**Which of the films with (100) faces meets a target minimum direct gap?**

From a pool of 13 films with (100) faces, one candidate at a time is calculated with r2SCAN in VASP 6.6.1, with the goal of finding a minimum direct gap of 0.991 eV to within 0.100 eV. The table below gives the mean nearest-neighbour distance of each candidate, taken from previous calculations.

```
candidate        crystal structure    film  mean nearest-neighbour distance (Å)
Cd2TeSe(100)                P4/nmm   8.3 Å                               2.6444
Li2GePbS4(100)               I-42m  13.0 Å                               2.3682
HfSnO4(100)                   Cmmm  10.2 Å                               2.0158
Sr2TiSnO6(100)              P4/mbm  11.3 Å                               2.0374
HfNbNO3(100)                  P2_1   9.9 Å                               1.9747
Zn2CdSeS2(100)               I-4m2   4.0 Å                               2.3173
Li2CN2(100)                 I4/mmm   3.7 Å                               1.5270
RbAuI3(100)                   C2/m  11.7 Å                               2.8504
CdSeO4(100)                 Pmn2_1   6.6 Å                               1.7475
CaLaAlO4(100)                 I4mm   3.7 Å                               2.0292
MgZn3CdSe5(100)               Imm2   4.1 Å                               2.4101
InAlN2(100)                 Pna2_1   8.6 Å                               1.8911
Ga5As2P3(100)                   C2   8.7 Å                               2.4232
```

Previous results for films with (100) faces reveal an inverse correlation: those with a larger mean nearest-neighbour distance mostly exhibit a smaller minimum direct gap. This informs the order of evaluation.

InAlN2(100) is calculated first and gives 1.485 eV. Since the result lies above the target, the next candidate should have a larger mean nearest-neighbour distance. The choice is Sr2TiSnO6(100) (2.0374 Å), giving 2.954 eV. The result for Sr2TiSnO6(100) moved away from the target, contrary to the rule of thumb, indicating that the mean nearest-neighbour distance alone does not determine the outcome. The search therefore continues. Since the result lies above the target, the next candidate should have a larger mean nearest-neighbour distance. The choice is Cd2TeSe(100) (2.6444 Å), giving 1.327 eV. The last two results, joined by a straight line, point to a mean nearest-neighbour distance of about 2.7698 Å. Among the candidates left, RbAuI3(100) is nearest, with 2.8504 Å, and gives 0.988 eV. This crystal thus satisfies the target, and the search ends after four runs in total.